Finding a crystal with a chosen defect formation energy among point defects in crystals that contain indium

Which of 9 point defects in crystals that contain indium has a defect formation energy of 1.974 eV, within 0.300 eV? To answer this, the defect formation energy is calculated for one candidate at a time with PBEsol in VASP.

Values of the maximum shift of a host atom for all candidates, obtained in earlier calculations, are collected in the table below.

| candidate | crystal structure | defect | max. shift of a host atom (Å) |
|---|---|---|---|
| Al2GaInN4 | Pm | Al vacancy (site 2 of 2), cell of 31 atoms | 0.3 |
| ScAlInAs3 | P3m1 | Al-on-As antisite (next to 3 In and 3 Sc), cell of 24 atoms | 0.1 |
| ZrHf6InN8 | Fm-3m | Zr-on-Hf antisite, cell of 32 atoms | 0.0 |
| Al2GaInO6 | Cm | Al vacancy (6-fold site), cell of 29 atoms | 0.5 |
| AlInSbAs | R3m | As vacancy (next to 3 Al and 1 In), cell of 31 atoms | 1.2 |
| Sc2InN3 | P2_1/m | N vacancy (next to 1 In and 5 Sc), cell of 23 atoms | 0.3 |
| AlGaInAs3 | Pm | As vacancy (site 2 of 6), cell of 23 atoms | 0.9 |
| InAg9AuSn | P4mm | Ag vacancy (next to 8 Ag and 4 Au), cell of 23 atoms | 0.1 |
| In2Pd3PCl | R3m | Cl vacancy, cell of 27 atoms | 0.1 |

In earlier results for point defects in crystals that contain indium, a higher defect formation energy was mostly found where the maximum shift of a host atom was larger. This relation, limited to point defects in crystals that contain indium, is used to select candidates. Beginning with the Al vacancy in Al2GaInO6, the result is 12.355 eV. Too high, so the search moves to a smaller maximum shift of a host atom. The Zr-on-Hf antisite in ZrHf6InN8, at 0.0 Å, yields -0.030 eV. Since the result falls short of the target, the Al vacancy in Al2GaInN4 is chosen next for its larger maximum shift of a host atom of 0.3 Å. Its value is 9.063 eV. Since the result exceeds the target, the Al-on-As antisite in ScAlInAs3 is chosen next for its smaller maximum shift of a host atom of 0.1 Å. Its value is 2.009 eV. This is the crystal sought, as its value is close enough to 1.974 eV.